This section looks for the share of Cu replaced by Au that gives CuSn (NiAs type) a lattice parameter c of 5.3351 Å, within 0.0300 Å. All runs use PBE in VASP 6.6.1. Calculations are available only at 0, 25, 50, 75 and 100 %.

At 75 %, the first run gives 5.4935 Å. This value is too high. One run does not show which way to go. A second run is therefore made at 25 %. It gives 5.2059 Å. A linear estimate from the last two runs puts the target near 47 %. The closest setting that can be used is 50 %. The run there gives 5.3280 Å. The target of 5.3351 Å is reached within the tolerance. The search ends after three runs.